## Which of the crystals of space group Pmm2 that contain oxygen had the wanted maximum zone-centre phonon frequency without LO shift

We looked among 8 crystals of space group Pmm2 that contain oxygen for one whose maximum zone-centre phonon frequency without LO shift came to 458.8 cm⁻¹, within 20.0 cm⁻¹, calculating one candidate after another with SevenNet-0+D3(BJ) in SevenNet.

Previous calculations supplied the starting point, namely the bulk modulus of each candidate, listed here.

\begin{tabular}{lr}
\hline
candidate & bulk modulus (GPa) \\
\hline
NbAlPb2O6 & 136.3 \\
KLiTa2O6 & 164.5 \\
NaYSO & 44.0 \\
Zr2SeO3 & 77.8 \\
Sr2ZrHfO6 & 155.6 \\
In2BrClO2 & 26.9 \\
YAgSO & 79.4 \\
NaLiTa2O6 & 167.2 \\
\hline
\end{tabular}

Among crystals of space group Pmm2 that contain oxygen, a higher bulk modulus had mostly gone together with a higher maximum zone-centre phonon frequency without LO shift in earlier results. The search made use of this.

1. Sr2ZrHfO6 was calculated first. Its maximum zone-centre phonon frequency without LO shift came to 783.5 cm⁻¹.
2. Too high, and the search moved to a lower bulk modulus, choosing NaYSO (44.0 GPa), which gave 445.3 cm⁻¹.

This crystal met the target, and the search ended there.